## Which strain along [111] under uniaxial stress gives Cs2NaCoF6 (Fm-3m) the wanted volume per atom

This entry tracks a search over strain along [111] under uniaxial stress for Cs2NaCoF6 (Fm-3m). The target is a volume per atom of 16.79 Å³ within 0.01 Å³, and each run uses PET-OMat-S in UPET. We can run at -1.5, -1, -0.5 and 0 %, with nothing in between.

First run at -1.5 %: 16.74 Å³. Because stretching a crystal usually gives it more volume, a value that is too low means stepping toward -1 %. Result: 16.79 Å³. Close enough to 16.79 Å³. Done after two runs.